Selecting from crystals of space group P-6m2 by density

The task is to find which of 13 crystals of space group P-6m2 has a density of 8.56 g/cm³, within 0.30 g/cm³. The density is calculated for one candidate at a time, with PBE in VASP. For every candidate, the mean atomic mass is already known. It is given in the table below.

| candidate | mean atomic mass (u) |
|---|---|
| NbReB4 | 53.7 |
| BaSr3Mn4O12 | 40.6 |
| NdAuIrSi3 | 102.9 |
| Co3Ni3WMo | 79.1 |
| Ni8SiGe3 | 59.6 |
| Zn2AgAuPd2 | 108.1 |
| Al6NiPt | 52.0 |
| AlCo2Ni | 50.9 |
| Mn3Al3Co2 | 45.5 |
| Mn2AsCl | 55.1 |
| Sc2InBi3 | 138.6 |
| BaSrTi2S6 | 51.3 |
| Li2GaInO4 | 32.8 |

The choice of candidates is guided by earlier results. For crystals of space group P-6m2, those with a higher mean atomic mass mostly have a higher density.

1. A first calculation for Zn2AgAuPd2 yields a density of 11.30 g/cm³.
2. Too high a value calls for a lower mean atomic mass. The next candidate is Co3Ni3WMo, at 79.1 u. The result is 11.22 g/cm³.
3. This is above the target. The next crystal is Mn3Al3Co2, whose mean atomic mass of 45.5 u is lower. It gives 5.56 g/cm³.
4. The straight line through the last two results points to a mean atomic mass of about 63.3 u. The next candidate is Ni8SiGe3, at 59.6 u. Its value is 8.44 g/cm³.

Ni8SiGe3 meets the target with 8.44 g/cm³. The search took four runs.